We want the pressure at which Hf2TiO6 (I4/mmm) has a density of 9.359 g/cm³. A deviation of up to 0.030 g/cm³ is acceptable. The calculations use PBEsol in Quantum ESPRESSO. The allowed settings are 0, 4, 8 and 16 GPa, and no others.

Start with a run at 0 GPa. This gives 9.083 g/cm³.

We have a value that is too low. It is known that pressure raises the density. That points the search toward 8 GPa. With 8 GPa we obtain 9.346 g/cm³.

The result agrees with the target 9.359 g/cm³ within the tolerance. We stop after two runs.